## Screening films that contain gallium by electron affinity

Target: electron affinity of 3.803 eV, tolerance 0.050 eV, among 14 films that contain gallium. Electron affinity is computed per candidate, using LDA in GPAW 26.7.0. Geometry came from a prior PBE relaxation. For each candidate, band gap is already known from earlier calculations:

```
candidate          crystal structure                    film  band gap (eV)
Ga3As2N(100)                    Imm2                   5.7 Å            0.7
Ga4In2SbAsP4(100)                  –  8 Å, Sb at the surface            1.1
GaN(10-10)                  wurtzite                   8.4 Å            1.5
GaIn2AsP2(100)                  Imm2                   6.2 Å            0.6
NbGaO4(100)                     Cmmm                  13.1 Å            1.1
AlGa2As2P(010)                  Imm2                  12.0 Å            1.0
AlGaSbP(11-20)                   R3m                   8.3 Å            0.9
GaAlN2(11-20)                   P3m1                   6.3 Å            2.2
Al2Ga3As3P2(100)                Imm2                   6.0 Å            0.4
AlGaAsN(11-20)                  P3m1                   7.1 Å            0.8
GaInSbP(11-20)                   R3m                   6.4 Å            0.2
GaCuS2(110)                    I-42d                   3.8 Å            2.1
GaSb(001)                       Pa-3                   3.8 Å            1.3
AlGaPN(11-20)                   P3m1                   7.1 Å            1.0
```

Earlier results on films that contain gallium show a trend: where band gap is larger, electron affinity is mostly smaller. Candidates are chosen with this in mind.

Starting with GaIn2AsP2(100), the electron affinity comes out as 4.751 eV. The result is above target, so GaSb(001), with a larger band gap of 1.3 eV, is next. It gives 3.902 eV. Line through the last two results: band gap ≈ 1.4 eV. Nearest candidate left is GaN(10-10) at 1.5 eV. It gives 4.480 eV. Against expectation, GaN(10-10) lands further from the target. So band gap is not the only factor. Result too high. Next candidate GaCuS2(110), band gap 2.1 eV, larger than before. Result 3.781 eV. This crystal is the one the search was looking for.